For MnFe2Ni3 (Pmma), the strain along [001] under uniaxial stress is sought at which the transverse strain equals 0.821 % within a tolerance of 0.080 %. The transverse strain is calculated with PET-OMat-S using UPET. Calculations are available only at -1.5, -0.75, +0.75 and +1.5 %.

The first run, at +1.5 %, gives −0.789 %. The value obtained so far is too low. Since a crystal that is stretched in one direction usually shrinks across it, the next setting is +0.75 %, which gives −0.399 %.

The last two results, joined by a straight line, point to about −1.60 %. The nearest available setting is used, at −1.5 %, and gives 0.876 %. With this result inside the tolerance, the search is complete after three runs.